At which biaxial strain in the (110) plane does the volume per atom of CdCu2SiTe4 (I-42m) reach 27.6 Å³, within 0.1 Å³? Calculations with r2SCAN in VASP answer this. Runs are possible only at -2.4, -1.2, 0, +1.2 and +2.4 %.

The calculation at +2.4 % comes first. It gives 28.9 Å³. The current value is too high. Physics tells us that stretching a crystal usually gives it more volume. This points to 0 %, which gives 28.0 Å³. A straight line through the last two runs reaches the target at about -1.1 %. The nearest available setting is -1.2 %. It gives 27.6 Å³. 27.6 Å³ at -1.2 % meets the target. Done after three runs.

The runs are collected in the following table, in the order they were made.

```
strain (%)  volume per atom (Å³)
2.4                         28.9
0                           28.0
-1.2                        27.6
```